Target mean nearest-neighbour distance for In2HgSe4 (I-4): search over share of In replaced by Al

At which share of In replaced by Al does the mean nearest-neighbour distance of In2HgSe4 (I-4) reach 2.50 Å, within 0.01 Å? We answer this with PBEsol calculations in VASP. The available runs cover 0, 25, 50, 75 and 100 % and no other settings.

The first run, at 100 %, gives 2.44 Å. Run one was made at the edge of the available settings. Its value was too low, which leaves settings on one side only. Setting 50 % comes next and gives 2.47 Å.

The straight line through the last two results meets the target at roughly 0 %. Running at the nearest setting, 0 %, gives 2.61 Å. Since the target falls between the values at 0 % and 50 %, the next run is at 25 %. The result is 2.54 Å. The search ends without a match. Settings 25 % and 50 % are neighbours, and their results enclose 2.50 Å, yet both fall outside the tolerance. Closest is 50 % at 2.47 Å. Linear interpolation puts the target near 39 %.